**A target density among crystals of three elements**

This section searches 12 crystals of three elements for one with a density of 6.18 g/cm³, to within 0.20 g/cm³. Candidates are calculated one at a time with PBE in VASP 6.6.1.

Each candidate's mean atomic mass is known from the outset and is listed below.

```
candidate	structure	mean atomic mass (u)
HoAuCl4	F-43m	84.0
TmAuB3	Amm2	79.7
SmTa3Cl2	R-3m	127.4
Al3Co2Ru	P4/mmm	50.0
Na3AlO3	P4/mmm	20.6
BeCd3S4	P6/mmm	59.3
CaPtH2	P6/mmm	59.3
AlSbSe4	F-43m	77.4
GaTlSe3	cubic perovskite	102.2
Al4B3P	P6/mmm	21.4
Sc4Nb3C	P-43m	58.8
Sc2SnSe5	P-3m1	75.4
```

Earlier results suggest a useful rule for crystals of three elements: where the mean atomic mass is higher, the density is mostly higher as well. The search followed this rule in choosing candidates. As a starting point, SmTa3Cl2 is calculated, giving a density of 8.65 g/cm³. Since the result lies above the target, the next candidate should have a lower mean atomic mass. This is GaTlSe3, with 102.2 u, and its calculation gives 6.35 g/cm³. The result agrees with the target of 6.18 g/cm³ within the tolerance, and the search among the crystals ends here.